Runs with PBEsol in VASP were carried out on Mn2Co2N (P4/mmm) to find the biaxial strain in the (110) plane that gives a volume per atom of 9.804 Å³, within 0.020 Å³. Only the settings -2, -1, 0, +1 and +2 % are available for the runs.

A first run was made at 0 %, giving 10.045 Å³. It is known that stretching a crystal usually gives it more volume. As the current value is too high, -2 % is chosen for the next run, and a value of 9.810 Å³ is obtained. This agrees with the target of 9.804 Å³ within the tolerance. The search is therefore completed, after two runs.